### Searching crystals of space group P-3m1 that contain iodine for a target lattice parameter a

We search 9 crystals of space group P-3m1 that contain iodine for one with a lattice parameter a of 3.74 Å to within 0.06 Å, running r2SCAN calculations in GPAW 26.7.0 one candidate at a time. We already have the mean atomic mass for all candidates, as listed below.

| candidate | mean atomic mass (u) |
|---|---|
| Sc3C2I | 47.6 |
| Na2AgI3 | 89.1 |
| CsLiI2 | 98.4 |
| Lu3C2I | 112.6 |
| CsKI2 | 106.5 |
| KAgI2 | 100.2 |
| CsNaI2 | 102.4 |
| CsInI2 | 125.4 |
| Y3C2I | 69.6 |

In earlier results for crystals of space group P-3m1 that contain iodine, mean atomic mass and lattice parameter a mostly rise together: a higher mean atomic mass tends to mean a larger lattice parameter a.

1. The search begins with CsNaI2, which gives 4.85 Å.
2. We need to come down, so we try a lower mean atomic mass: Y3C2I at 69.6 u, which gives 3.74 Å.

With this result within the tolerance, we have found our crystal after two runs in total.